The question here is at which biaxial strain in the (001) plane the strain normal to the plane of NiPtSi2 (Pm) reaches −1.1 %, within 0.2 %. I answered it with SevenNet-l3i5 calculations in SevenNet. Only a fixed set of settings could be run, namely -1.6, -0.8, +0.8 and +1.6 %.

My first calculation was made at −1.6 % and gave 2.3 %. It is known that a crystal that is stretched in a plane usually gets thinner across it. Because the current value was too high, this pointed to +0.8 % as the next setting, and the run there gave −1.1 %. This is within the tolerance, so the search ended there after two runs.